# Searching crystals of space group F222 for a wanted shear modulus

Which of 13 crystals of space group F222 has a shear modulus of 113.95 GPa, within 2.00 GPa? We calculate the shear modulus for one candidate at a time with PET-MAD-S 1.6 in UPET.

The volume per atom of every candidate is already known from earlier calculations. The table below collects these values.

\begin{tabular}{lr}
\hline
candidate & volume per atom (Å³) \\
\hline
NbWSi4 & 13.8 \\
TiNbSi4 & 14.2 \\
HfTiSi2Ge2 & 15.9 \\
ZrNbGe4 & 17.1 \\
HfWSi4 & 14.5 \\
TiVSi2Ge2 & 14.1 \\
ZrWSi4 & 14.7 \\
HfNbGe4 & 16.8 \\
Cd2CuAuPb2 & 22.3 \\
TiNbSi2Ge2 & 15.1 \\
TiTaSi2Ge2 & 15.0 \\
HfTiSi4 & 15.1 \\
TiWSi4 & 13.5 \\
\hline
\end{tabular}

Looking at earlier results for crystals of space group F222, a larger volume per atom usually comes with a lower shear modulus. The search makes use of this.

1. Our first calculation, for HfTiSi4, yields 94.94 GPa.
2. With the result below the target, we try NbWSi4, whose volume per atom of 13.8 Å³ is smaller. Its result is 135.22 GPa.
3. The last two results, joined by a straight line, suggest a volume per atom of about 14.5 Å³. The closest remaining match is HfWSi4, with 14.5 Å³, giving 113.86 GPa.

It therefore matches the target of 113.95 GPa, and the search is complete.